The question considered is which of 11 crystals that contain lithium reaches a maximum zone-centre phonon frequency without LO shift of 292.23 cm⁻¹, with a tolerance of 20.00 cm⁻¹. The maximum zone-centre phonon frequency without LO shift is computed candidate by candidate, with PBEsol in VASP. The table below lists, for each candidate, the volume per atom obtained in earlier calculations.

\begin{tabular}{lrr}
\hline
candidate & structure & volume per atom (Å³) \\
\hline
Li2PdO2 & Immm & 10.241 \\
LiLaO2 & P6\_3/mmc & 17.504 \\
LiN3 & R-3m & 10.852 \\
Na2Li2SeO & R3m & 16.532 \\
Li2TaSbO6 & R-3 & 10.531 \\
LiSbS2 & P-3m1 & 20.041 \\
Li2Te & antifluorite & 22.332 \\
Li3As & P6\_3/mmc & 15.690 \\
KLiSe2 & P6\_3/mmc & 25.557 \\
LiSbSe2 & P3m1 & 28.071 \\
LiGeBSe4 & I-4 & 22.123 \\
\hline
\end{tabular}

The search draws on a tendency seen in earlier results for crystals that contain lithium, where those with a larger volume per atom mostly have a lower maximum zone-centre phonon frequency without LO shift.

1. For LiLaO2, the first crystal calculated, the maximum zone-centre phonon frequency without LO shift is 860.34 cm⁻¹.
2. As the result exceeds the target, the next candidate should have a larger volume per atom. Li2Te, with 22.332 Å³, yields 304.97 cm⁻¹.

The result is close enough to 292.23 cm⁻¹, so this is the crystal that was looked for. The search took two runs.